Screening of crystals of space group P3m1 that contain phosphorus for a target longitudinal speed of sound

A longitudinal speed of sound of 5.72 km/s, within 0.05 km/s, is the target for a search among 8 crystals of space group P3m1 that contain phosphorus. Each candidate is calculated in turn with SevenNet-l3i5 in SevenNet. The volume per atom of each candidate is known from earlier calculations and is listed below.

| candidate | volume per atom (Å³) |
|---|---|
| GaInP2 | 23.663 |
| Al3AsP2 | 21.592 |
| Al8As7P | 23.116 |
| Ga3AsP2 | 21.692 |
| In2TlP3 | 26.898 |
| AlGa3In2P6 | 22.586 |
| In3AsP2 | 27.452 |
| Ga6As5P | 23.225 |

Among crystals of space group P3m1 that contain phosphorus, a larger volume per atom has mostly gone with a lower longitudinal speed of sound in earlier results. The choice of candidate is guided by this.

The longitudinal speed of sound of GaInP2, taken first, comes out as 4.95 km/s. With the result too low, Ga3AsP2 is calculated next, as its volume per atom of 21.692 Å³ is smaller. The value obtained is 5.10 km/s. A smaller volume per atom is sought because the last value is too low. The candidate Al3AsP2 (21.592 Å³) is taken and gives 6.85 km/s. No crystal was found. The volume per atom sought was narrowed to the range from 21.592 Å³ to 21.692 Å³ by the results and the guiding rule, and no untried candidate falls within it. The closest value, 5.10 km/s, was recorded for Ga3AsP2.